The target is an effective hole mass of 0.283 mₑ, within 0.007 mₑ, among 15 crystals that contain gallium. Calculations with r2SCAN+D3(BJ) in VASP were done for one candidate at a time.

For each of the candidates, the minimum direct gap is known from previous calculations. These values are given below.

| candidate | minimum direct gap (eV) |
|---|---|
| Ga2SeS (Cm) | 2.14 |
| Ga7InSe7S (P3m1) | 1.34 |
| Ga6Se5S (Cm) | 1.53 |
| Ga2In2SeS3 (Cm) | 1.42 |
| GaAlP2 (Cm) | 2.12 |
| Ga3InSe4 (P3m1) | 1.12 |
| Ga3In3TeSe5 (Cm) | 0.98 |
| GaIn3Se4 (P3m1) | 0.78 |
| Ga4TeSe3 (P3m1) | 1.01 |
| AlGa4As4P (I-4m2) | 1.51 |
| Ga4Te3Se (P3m1) | 0.73 |
| Ga6TeSe5 (Cm) | 1.27 |
| GaAlN2 (Cm) | 3.60 |
| GaIn3S4 (P3m1) | 1.28 |
| Ga4SeS3 (Cm) | 1.85 |

Among crystals that contain gallium, previous results show that the effective hole mass is mostly larger where the minimum direct gap is larger, so the choice was guided by the minimum direct gap. The calculation for Ga6TeSe5, the first candidate, gives 0.307 mₑ. Since the result is too high, I moved to Ga3InSe4, whose minimum direct gap is smaller at 1.12 eV, and this gives 0.288 mₑ. As this falls within the tolerance, this crystal is the one sought, and no further crystals were examined.